Which of 12 crystals that contain calcium has a formation energy of -1.11 eV/atom, within 0.10 eV/atom? The formation energy is calculated for one candidate at a time with SevenNet-0 in SevenNet.

For each candidate, the volume per atom is already known from previous calculations:

| candidate | structure | volume per atom (Å³) |
|---|---|---|
| Ca2Hg3Sn | R-3m | 27.371 |
| CaMnS2 | R3m | 26.565 |
| BaCaTi2O6 | P4/mmm | 12.443 |
| CaMgZn2O4 | P-42m | 13.683 |
| Ca2Ir3O8 | R-3m | 13.362 |
| NaCaO2 | P4/mmm | 13.969 |
| BaCaTiSnO6 | I-4 | 13.106 |
| Ca2ZrTiO6 | Fm-3m | 13.017 |
| K2CaH4 | I4/mmm | 19.775 |
| BaCaHf2O6 | P4/mmm | 14.324 |
| Sr2CaHf2O7 | I4mm | 14.659 |
| CaZn6CdS8 | P-42m | 22.201 |

Previous work on crystals that contain calcium shows that their volumes per atom and formation energies mostly increase together, which guides the selection.

The first candidate is Sr2CaHf2O7, with a formation energy of -3.28 eV/atom.

To raise the result, we choose CaMnS2, whose volume per atom of 26.565 Å³ is larger. The calculation gives -1.17 eV/atom.

The search stops here, since this crystal meets the requirement. It took two runs.